Problem: which of 12 crystals that contain zinc has a mean nearest-neighbour distance of 1.777 Å, within 0.030 Å? The mean nearest-neighbour distance is calculated with r2SCAN in VASP, one candidate at a time. The table below gives the known mean atomic mass of each candidate.

```
candidate           mean atomic mass (u)
ZnGe2SnO7 (C2)                        40
Zn2CdWO6 (Imm2)                       52
ZnSnTeSe (Pm)                         98
Na6ZnSe3S (P6_3mc)                    43
Mg3Zn2CdTe6 (Cm)                      90
ZnCuAgSnTe4 (Ama2)                   108
ZnO (zinc blende)                     41
MgZnP2C2 (Pmm2)                       29
ZrZn (CsCl type)                      78
ZnBeS2 (P-4m2)                        35
Hf2ZnO5 (Cmcm)                        63
ZnBePb2As4 (I-4)                      99
```

For crystals that contain zinc, earlier results indicate that the mean nearest-neighbour distance is mostly larger where the mean atomic mass is higher. The choice of candidates follows this trend. First candidate: ZnSnTeSe, with 2.540 Å. The last result is too high, so the next candidate has a lower mean atomic mass: ZnGe2SnO7, with 40 u. It gives 1.796 Å. This crystal meets the target 1.777 Å within the tolerance, so it is the one sought. The search ends after two runs.